Density of Se (P3_221) against pressure, aiming for a target value

The question is at what pressure the density of Se (P3_221) reaches 5.4 g/cm³, to within 0.1 g/cm³. It is answered by calculations with PBE+D3(BJ) in Quantum ESPRESSO. We can run at 0, 2, 4 and 6 GPa and at no other settings.

We begin at 2 GPa, which gives 5.7 g/cm³. 0 GPa was chosen next because pressure raises the density and the last value was too high. It comes out at 5.4 g/cm³. That is within the tolerance of the target, so the search stops here after two runs.